At which biaxial strain in the (11-20) plane does the volume per atom of GaN (wurtzite) reach 11.28 Å³, within 0.04 Å³? Stillinger-Weber calculations in LAMMPS 22 Jul 2025 answer this. Calculations are available only at -3, -1.5, 0, +1.5 and +3 %.

At 0 %, the first run yields 11.48 Å³.

So far the result is too high. Because stretching a crystal usually gives it more volume, the search moves to -1.5 %. The result there is 11.27 Å³.

The result lies close enough to 11.28 Å³, within the tolerance, and the search is complete.

Interpolating between the runs places exactly 11.28 Å³ at about -1.43 %.